I sought the share of B replaced by Al at which the band gap of BN (single layer) reaches 3.0 eV within 0.1 eV, using PBEsol calculations in Quantum ESPRESSO. Calculations can be carried out only at the following settings: 0, 33.3, 66.7 and 100 %.

I began at 0 % and obtained 4.6 eV.
Starting from an extreme setting gave a value that was too high. With every remaining setting on one side, 66.7 % was tried next, and the result was 3.3 eV.
The result approached the target but did not reach it. Going on to 100 % gave 3.0 eV.
The result agrees with the target within the tolerance, and the search was complete after three runs.